**Electron affinity screening of films that contain oxygen**

The task is to find which of 10 films that contain oxygen has an electron affinity of 3.0 eV, within 0.1 eV. We calculate the electron affinity one candidate at a time with PBE0@PBE in GPAW. The structures are relaxed with PBE first and then used as they are.

The following table gives the band gap of the candidates, taken from earlier calculations.

| candidate | crystal structure | film | band gap (eV) |
|---|---|---|---|
| ZnP2O6(001) | C2/c | 7.1 Å | 4.63 |
| GeO2(001) | Pbcn | 4.8 Å | 5.49 |
| ZnO(10-10) | wurtzite | 11.4 Å | 3.21 |
| BeO(100) | P4_2/mnm | 9.3 Å | 7.99 |
| SiGeO4(001) | P2_1 | 21.4 Å | 5.24 |
| KIO4(001) | I4_1/a | 6.5 Å | 5.49 |
| LiTaO3(11-20) | R3c | 7.8 Å | 5.57 |
| ZrSiO4(110) | I4_1/amd | 7.1 Å | 6.88 |
| GaInO3(0001) | R-3 | 9.5 Å | 3.92 |
| Y2Si2O7(110) | C2/m | 5.4 Å | 6.13 |

The choice draws on earlier results for films that contain oxygen: where the band gap is larger, the electron affinity is mostly smaller.

We start with GeO2(001), which gives 4.0 eV. To bring the value down, we pick a crystal with a larger band gap, ZrSiO4(110) at 6.88 eV. It gives 2.6 eV. Fitting a straight line to the last two points gives a band gap of roughly 6.48 eV. Of the remaining crystals, Y2Si2O7(110) comes closest at 6.13 eV. It yields 1.7 eV. Contrary to the guiding rule, Y2Si2O7(110) lands further from the target. The band gap does not decide the outcome alone, and we go on. To raise the value, we pick a crystal with a smaller band gap, LiTaO3(11-20) at 5.57 eV. It gives 3.0 eV. That result matches the target within the tolerance, and this crystal is the one the search looks for.